# Target volume per atom for Mn3FeGe4 (R3): scan of pressure

Which pressure gives Mn3FeGe4 (R3) a volume per atom of 13.21 Å³ within 0.05 Å³? Runs with MACE-MPA-0 in MACE answer this. Of all settings, only 0, 2, 4 and 6 GPa can be used for runs.

At 6 GPa: 12.68 Å³. It is known that pressure lowers the volume per atom. With the value too low, this favours 4 GPa, which gives 12.89 Å³. Still short of the target after a step the right way. At 2 GPa, further on, the result is 13.12 Å³. Right direction, not far enough. Next 0 GPa: 13.36 Å³. Neither 0 GPa nor 2 GPa, the two settings whose results enclose 13.21 Å³, is within tolerance. 2 GPa is closer, giving 13.12 Å³. A straight line between them places the target at approximately 1.2 GPa.

Each run above, listed in sequence:

| pressure (GPa) | volume per atom (Å³) |
|---|---|
| 6 | 12.68 |
| 4 | 12.89 |
| 2 | 13.12 |
| 0 | 13.36 |